We look for a crystal among 10 crystals that contain beryllium whose minimum direct gap is 2.7 eV, to within 0.2 eV. Candidates are calculated one by one with rSCAN in VASP. For each candidate, the mean nearest-neighbour distance from earlier calculations is as follows.

| candidate | mean nearest-neighbour distance (Å) |
|---|---|
| MgBe2P2 (P-3m1) | 2.295 |
| BeS (zinc blende) | 2.104 |
| BeTe (zinc blende) | 2.449 |
| BeCd2Te2S (I-4m2) | 2.529 |
| BeO (wurtzite) | 1.641 |
| Be2C (antifluorite) | 1.868 |
| MgBe2As2 (P-3m1) | 2.387 |
| BeO (zinc blende) | 1.642 |
| ZnBeSe2 (P3m1) | 2.292 |
| BeSe (zinc blende) | 2.233 |

For crystals that contain beryllium, earlier results suggest that a larger mean nearest-neighbour distance usually comes with a smaller minimum direct gap, and the search follows this.

First we calculate BeCd2Te2S, which gives 1.3 eV.

Too low. Moving to a smaller mean nearest-neighbour distance, the search takes MgBe2As2, at 2.387 Å, which returns 2.9 eV.

That matches the target of 2.7 eV, so this crystal is the one sought.